## Finding the pressure that gives Y3GaN4 (P3m1) a target density

For Y3GaN4 (P3m1), we look for the pressure that gives a density of 5.6 g/cm³ within 0.1 g/cm³, using PBE calculations in VASP 6.6.1. The setup permits runs at 0, 4, 8 and 16 GPa. No intermediate or further settings enter the calculation.

At 4 GPa, the first calculation yields 5.1 g/cm³. The current value is too low. Since pressure raises the density, the search moves to 8 GPa, which gives 5.3 g/cm³. A straight line through the last two runs reaches the target at about 14.0 GPa. The nearest available setting is 16 GPa, and it gives 5.6 g/cm³. The result meets the target of 5.6 g/cm³ within the tolerance, so the search stops here.